The question is at which share of Ag replaced by Hg the lattice parameter c of GaAgO2 (R-3m) reaches 18.73 Å, within 0.02 Å. Calculations with r2SCAN in the unnamed code answer it. The permitted settings are 0, 7.69, 14.29 and 25 %. Runs at other settings are not possible.

A first calculation at 25 % yields 19.02 Å. The opening run used the extreme setting at one end. Its value lay above the target. The remaining candidates all lie on one side of it. Of these, 7.69 % comes next. It yields 18.74 Å. This is close enough to the target. No further runs are needed.